Calculations with PBE in the unnamed code were used to establish the share of Ga replaced by Al at which CaGa4O7 (C2/c) attained a mean nearest-neighbour distance of 1.8125 Å, with a tolerance of 0.0020 Å. The grid of settings comprised 0, 25, 50, 87.5 and 100 % only.

A first calculation was made at 50 % and gave 1.8286 Å. The value was too high. To establish which way to proceed, a second run was carried out at 25 %, with the result 1.8550 Å. The direction was therefore reversed, and the run at 87.5 % gave 1.8161 Å. The change was in the right direction but insufficient. Continuing to 100 % gave 1.8121 Å. The result met the target of 1.8125 Å within the tolerance, so no further runs were made. The setting at which exactly 1.8125 Å would be reached, interpolated between the runs, was about 98.8 %.